# Selecting among crystals of three elements by mean nearest-neighbour distance

Which of 14 crystals of three elements reaches a mean nearest-neighbour distance of 2.455 Å, within 0.030 Å? Candidates are calculated one after another with PBEsol in VASP.

Known mean atomic mass for all candidates is listed below.

| candidate | structure | mean atomic mass (u) |
|---|---|---|
| Mn2SnS4 | Cmmm | 51.0 |
| NiPtGe2 | P2_1/m | 99.8 |
| Li3SbO3 | I-43m | 27.2 |
| RbFe2O6 | Fd-3m | 32.6 |
| Hf4CuAg | C2/m | 147.6 |
| K2OsBr6 | Fm-3m | 83.1 |
| VMoSi4 | F222 | 43.2 |
| TiTaN2 | P3m1 | 64.2 |
| TiNbSe4 | Cmmm | 76.1 |
| MnNiSe2 | P-3m1 | 67.9 |
| Gd2CuS4 | I4/mmm | 72.3 |
| ZnSnO3 | R3c | 46.4 |
| ZrSi5N8 | I-4 | 24.6 |
| VWN2 | P-3m1 | 65.7 |

Earlier results for crystals of three elements mostly pair a higher mean atomic mass with a larger mean nearest-neighbour distance. The next candidate is chosen on that basis.

Candidate one, Li3SbO3, yields 1.913 Å.

The value is too low. TiNbSe4, whose mean atomic mass is higher at 76.1 u, gives 2.499 Å.

Estimating linearly, the target corresponds to a mean atomic mass of about 72.4 u. Gd2CuS4, at 72.3 u, is run next and gives 2.460 Å.

That meets the target within the tolerance. This crystal is the one sought, and the search ends here.